Our target is a density of 5.685 g/cm³ for NaInO2 (R-3m), within 0.004 g/cm³. We vary the strain along [0001] under uniaxial stress and calculate each setting with PBEsol in ABINIT. We restrict the search to -2.25, -1.5, -0.75 and 0 %, since the setup allows runs at these settings only.

The first run, at 0 %, gives 5.653 g/cm³. The result so far is too low. Since stretching a crystal usually lowers its density, the search moves to −1.5 %, which gives 5.712 g/cm³. A linear estimate from the last two runs puts the target near −0.81 %. We run the nearest available setting, −0.75 %, and get 5.683 g/cm³. This lies within the tolerance, and the search closes after three runs.

All runs so far appear in the following table in the order in which they were made.

```
strain (%)  density (g/cm³)
0                     5.653
−1.5                  5.712
−0.75                 5.683
```